This search aims to find which of 10 films with (001) faces reaches a work function of 5.056 eV, to within 0.030 eV. The calculations use PBEsol in GPAW, one crystal after another. The table below gathers the mean nearest-neighbour distance of each candidate, taken from earlier calculations.

```
candidate,crystal structure,film,mean nearest-neighbour distance (Å)
W(001),bcc,7.9 Å,2.662
Ta2NbGe6(001),C222,13.5 Å,2.608
Ni(001),–,"9 Å, Ni at the surface",2.417
Fe(001),fcc,7.3 Å,2.389
ZnAl2(001),Immm,4.2 Å,2.776
TiMoSi(001),–,"7 Å, Mo at the surface",2.552
WSi2(001),I4/mmm,3.9 Å,2.520
GaPd2(001),Pnma,7.8 Å,2.514
GaInS3(001),C2/m,14.0 Å,2.354
LuBi(001),rock salt,12.3 Å,3.033
```

For films with (001) faces, previous calculations show that those with a larger mean nearest-neighbour distance usually have a smaller work function, and the search makes use of this trend.

For TiMoSi(001), the first crystal tried, the result is 4.775 eV. The result falls short, which calls for a crystal with a smaller mean nearest-neighbour distance. The choice falls on Ni(001), at 2.417 Å, and the calculation gives 5.072 eV. With that, the target of 5.056 eV is met within the tolerance, and the search has found its crystal after two runs.